For HfSnTeSe3 (P3m1), which share of Se replaced by Cl gives a density of states near the Fermi level of 0.262 states/eV per atom, within 0.007 states/eV per atom? Each run is a rev-vdW-DF2 calculation in CP2K. A relaxation with PBE+D3(BJ) preceded these calculations. Runs can be made only at 0, 3.7, 8.33 and 16.67 %. Settings in between cannot be run.

First run: 3.7 %, giving 0.188 states/eV per atom.

The result is below the target. To find the direction, a second run is made at 0 %. Result: 0.152 states/eV per atom.

A straight line through the last two runs reaches the target at about 11.3 %. The nearest available setting is 8.33 %. It gives 0.241 states/eV per atom.

The step was in the right direction. It was too small. At 16.67 % the value is 0.277 states/eV per atom.

Neighbouring settings 8.33 % and 16.67 % bracket the target 0.262 states/eV per atom. Both results miss the tolerance. So no available setting works. The nearest result belongs to 16.67 %: 0.277 states/eV per atom. Interpolating linearly gives about 13.2 %.